Problem: at which biaxial strain in the (10-10) plane does the mean nearest-neighbour distance of Li2WGeO6 (R-3) reach 1.9444 Å, within 0.0009 Å? I answer this with PBE calculations in VASP. For the calculations, I am limited to 0, +1.2, +2.4 and +3.6 %.

I start at 0 %, which gives 1.9276 Å. +2.4 % is the next setting I try, because the value is too low and stretching a crystal usually moves its atoms apart. It yields 1.9403 Å. A linear estimate from the last two runs puts the target at about +3.2 %. I use the nearest setting, +3.6 %, and obtain 1.9446 Å. This is within the tolerance, so the search ends here after three runs.